We want the biaxial strain in the (10-10) plane at which Y2ScInN4 (R-3m) has a mean nearest-neighbour distance of 2.322 Å, to within 0.001 Å. To find it we run PET-MAD-S 1.6+D3(BJ) in UPET at several settings. Only 0, +1, +2 and +3 % are available as settings for a run.

A first calculation at 0 % yields 2.339 Å.

Because the first run already used an extreme setting and its value was too high, the search can only move in one direction. We tried +2 % next, which gives 2.322 Å.

This is within the tolerance, and the search is complete after two runs.